TaCoSb (half-Heusler): finding the thickness of a film with (110) faces that gives a chosen surface energy

The target is a surface energy of 0.903 J/m² for TaCoSb (half-Heusler), to within 0.010 J/m². Runs with PET-OMat-S in UPET at different values of the thickness of a film with (110) faces are used to locate it. The available settings for this search are 4.2, 6.3, 8.4 and 10.5 Å, so the answer has to be taken from these alone.

Starting at 6.3 Å, we obtain 1.064 J/m². The first value is too high. A run at 4.2 Å is needed to establish the direction, and it gives 1.157 J/m². Moving the other way, to 10.5 Å, gives 0.897 J/m². The search is therefore complete after three runs.

The runs are gathered below in the order they were performed.

```
thickness (Å)	surface energy (J/m²)
6.3	1.064
4.2	1.157
10.5	0.897
```